# Tuning the volume per atom of Zn2GeSnN4 (Pc) by strain along [100] under uniaxial stress

To pin down the strain along [100] under uniaxial stress at which Zn2GeSnN4 (Pc) had a volume per atom of 12.50 Å³, within 0.01 Å³, a series of PBEsol runs was made in VASP 6.6.1. Only a fixed set of settings was available for the simulations: -2, -1, 0, +1 and +2 %.

The initial run was made at 0 % and gave 12.35 Å³. With the current value too low, the search drew on a basic fact: stretching a crystal usually gives it more volume. Following it, the next run was made at +1 % and gave 12.42 Å³.

Drawing a straight line through the two latest results suggested about +2.1 %. The nearest setting, +2 %, gave 12.49 Å³. This result fell within the tolerance, so no further runs were needed. In all, the search took three runs.

All of these runs are collected in the following table, in the order they were carried out.

| strain (%) | volume per atom (Å³) |
|---|---|
| 0 | 12.35 |
| 1 | 12.42 |
| 2 | 12.49 |